## Band gap screening of films that contain aluminium against a target value

Which of 15 films that contain aluminium has a band gap of 2.33 eV, within 0.09 eV? To answer this, candidates are calculated one after another using PBE in VASP. The candidates and their mean nearest-neighbour distance, as obtained in earlier calculations, are tabulated below.

```
candidate	crystal structure	film	mean nearest-neighbour distance (Å)
NaAlO2(010)	Pna2_1	3.5 Å	1.84
Al4Bi2SbP(11-20)	P3m1	4.3 Å	2.56
Al2NiRu(110)	P4/mmm	8.5 Å	2.51
Al5Ag(100)	C2/m	14.1 Å	2.84
Al3Ga2N5(11-20)	–	8 Å, Ga at the surface	1.87
Al3In(110)	Pmmm	9.6 Å	2.86
Al4GaSb5(11-20)	R3m	4.4 Å	2.64
AlNi(110)	CsCl type	4.1 Å	2.48
Al4GaAs4P(11-20)	R3m	4.0 Å	2.39
Al2GaP2N(100)	I-4m2	3.7 Å	2.08
Al3GaSb4(11-20)	R3m	4.4 Å	2.64
GaAlN2(100)	–	10 Å, Al at the surface	1.87
Y2ScAlN4(11-20)	R-3m	4.9 Å	2.12
TaAlRu2(110)	P4/mmm	6.6 Å	2.61
Al3InCu2(110)	Fmm2	8.7 Å	2.55
```

Among films that contain aluminium, a larger mean nearest-neighbour distance has mostly gone with a smaller band gap in earlier results. This trend is used to choose which candidate to try.

Al4Bi2SbP(11-20) is taken first, and its band gap is 1.56 eV.

This is too low, so a crystal with a smaller mean nearest-neighbour distance comes next: Al4GaAs4P(11-20), whose mean nearest-neighbour distance is 2.39 Å. It gives 1.91 eV.

A straight line through the two most recent results gives an estimated mean nearest-neighbour distance of 2.19 Å for the target. Y2ScAlN4(11-20), whose mean nearest-neighbour distance of 2.12 Å is the nearest available, gives 0.38 eV.

Y2ScAlN4(11-20) does not follow the expected trend: its result is further from the target. The mean nearest-neighbour distance alone is therefore not a reliable guide, and the search carries on. Since the result is below the target, NaAlO2(010) is chosen next for its smaller mean nearest-neighbour distance of 1.84 Å. Its result is 2.59 eV.

With the value above the target, a candidate with a larger mean nearest-neighbour distance is needed, and Al3Ga2N5(11-20) (1.87 Å) gives 2.29 eV.

That matches the target of 2.33 eV to within tolerance, so this crystal is the one sought, found after five runs.